Which of 11 crystals that contain titanium has a density of 2.72 g/cm³, within 0.20 g/cm³, is settled here by calculating the candidates one after another with PBE in Quantum ESPRESSO. Listed below is the mean atomic mass of each candidate, which is already known.

```
candidate,mean atomic mass (u)
K3TiF7 (P4/mbm),27
TiTaWC3 (I4mm),75
Ba3ZrTi2O9 (Amm2),50
TiMoCN (P3m1),42
HfTiSi2Ge2 (F222),71
SrSc2TiO6 (R32),32
Ca3TiAs2C (P-6m2),47
TiCo2Ag (P-6m2),68
SrCaTi2O6 (Amm2),32
Sr3Ti2NbO9 (P4/mmm),40
TiFe (CsCl type),52
```

Among crystals that contain titanium, a higher mean atomic mass has mostly gone with a higher density in earlier results, and the choice of candidates follows this. The first candidate is SrSc2TiO6, with a density of 4.12 g/cm³. Since the value is too high, a crystal with a lower mean atomic mass is chosen next. This is K3TiF7, with 27 u, and it gives 2.65 g/cm³. The tolerance is satisfied, which identifies this crystal as the one the search was looking for.